We seek a crystal with a density of states near the Fermi level of 0.89 states/eV per atom, within 0.02 states/eV per atom, among 12 crystals that contain aluminium. Each candidate is calculated in turn with PBEsol, using Quantum ESPRESSO. The mean nearest-neighbour distance of every candidate is known from earlier calculations. The following table collects these values.

```
candidate  structure  mean nearest-neighbour distance (Å)
Ti3Ta3Al2        R32                                 2.62
NbAl6W        P4/mmm                                 2.69
TiAl2W          Cmmm                                 2.73
Ti2AlMo      Heusler                                 2.72
ZrHf2Al         Pmm2                                 3.01
AlSbP2F2        P2/m                                 2.05
Al2CoNi       P4/mmm                                 2.46
AlCo         WC type                                 2.44
Ti2AlSn     P6_3/mmc                                 2.85
Al5Ni2        I4/mmm                                 2.57
Al4PN3           R3m                                 1.95
AlNi         WC type                                 2.46
```

For crystals that contain aluminium, those with a larger mean nearest-neighbour distance have mostly shown a higher density of states near the Fermi level in earlier results. The choice of the next candidate follows this pattern.

For the first candidate, NbAl6W, the density of states near the Fermi level is 0.41 states/eV per atom.

The target lies above this value. The next crystal should have a larger mean nearest-neighbour distance, and ZrHf2Al, at 3.01 Å, is chosen. Its result is 0.89 states/eV per atom.

This crystal is therefore the one sought, and the search ends.